# A screen of films with (10-10) faces by surface energy

Among 13 films with (10-10) faces, we look for one with a surface energy of 1.65 J/m², within 0.10 J/m², calculating each candidate separately with PET-OMat-S in UPET 0.3.1. Earlier calculations give the mean nearest-neighbour distance for every candidate, as shown in the table.

\begin{tabular}{lrrr}
\hline
candidate & crystal structure & film & mean nearest-neighbour distance (Å) \\
\hline
CrFe2(10-10) & P-3m1 & 13.7 Å & 2.403 \\
In3Ag2(10-10) & P-3m1 & 8.3 Å & 2.871 \\
Na3LiI4(10-10) & R-3m & 5.2 Å & 2.963 \\
TiAgGe(10-10) & P-62m & 11.7 Å & 2.616 \\
InAg3(10-10) & P-3m1 & 10.4 Å & 2.897 \\
FeAuTe2(10-10) & P-3m1 & 3.6 Å & 2.691 \\
VAlC2(10-10) & P6\_3mc & 14.3 Å & 1.931 \\
RuRe(10-10) & P-3m1 & 9.5 Å & 2.650 \\
YSc2N3(10-10) & P-3m1 & 5.7 Å & 2.041 \\
NbMn(10-10) & R-3m & 6.0 Å & 2.421 \\
NbW2(10-10) & P-3m1 & 15.6 Å & 2.696 \\
MgTe(10-10) & wurtzite & 7.9 Å & 2.741 \\
Ni2Ge(10-10) & P6\_3/mmc & 10.5 Å & 2.378 \\
\hline
\end{tabular}

For films with (10-10) faces, earlier results suggest that the mean nearest-neighbour distance and the surface energy tend to move in opposite directions. Candidates with a larger mean nearest-neighbour distance are therefore expected to have a lower surface energy.

The first candidate is MgTe(10-10), and its surface energy comes out as 0.27 J/m². Too low. A smaller mean nearest-neighbour distance should help, so Ni2Ge(10-10) (2.378 Å) comes next and yields 1.60 J/m². This crystal is the one that was looked for, and the search ends here.